Crystals of three elements: screening for a target formation energy

The task is to find which of 8 crystals of three elements has a formation energy of −1.61 eV/atom, within 0.06 eV/atom. The formation energy is calculated for one candidate at a time with SevenNet-0 in SevenNet.

From previous calculations, the following values of the mean nearest-neighbour distance are known for the candidates.

```
candidate     structure  mean nearest-neighbour distance (Å)
TaSbO5             P2/m                                1.950
TaW3N4             Pmm2                                2.145
Cd3SeO2           P-3m1                                2.487
ZnHgS2             P3m1                                2.419
Ge3SnO8            C2/m                                1.924
CrMoN2             P3m1                                2.064
CoNi2W             Pmmm                                2.499
HfCoSb     half-Heusler                                2.729
```

The choice is guided by a trend seen in earlier results for crystals of three elements: where the mean nearest-neighbour distance is larger, the formation energy is mostly higher as well. The first calculation, for CoNi2W, yielded −0.06 eV/atom. The value lies above the target. The next calculation was for Ge3SnO8, which has a smaller mean nearest-neighbour distance (1.924 Å), and the result was −1.64 eV/atom. The result matches the target of −1.61 eV/atom, so this is the crystal that was looked for. The search took two runs.